Exercise: at which biaxial strain in the (0001) plane does the volume per atom of AlAgO2 (P6_3/mmc) reach 11.55 Å³, within 0.04 Å³? We answer this with PBEsol calculations in VASP. Consider only 0, +1.5, +3 and +4.5 %, since runs at any other setting are not possible here.

We begin at 0 % and obtain 10.95 Å³. The current result is too low. It is known that stretching a crystal usually gives it more volume. The search therefore moves to +3 %, which gives 11.52 Å³. This lies within the tolerance, and the search ends.